### Thickness of a film with (11-20) faces and the surface energy of Ta2AsP (P-6m2)

At which thickness of a film with (11-20) faces does the surface energy of Ta2AsP (P-6m2) reach 2.58 J/m², within 0.01 J/m²? Calculations with PBEsol in VASP 6.6.1 answer this. The calculations can be done at 5, 6.6, 8.3 and 10 Å only.

A first run at 8.3 Å gives 2.54 J/m². The result falls short of the target. We need a second point to find the direction. At 6.6 Å we get 2.50 J/m². The last step went the wrong way. Going to 10 Å instead gives 2.58 J/m². The value falls within the tolerance. The search took three runs in all.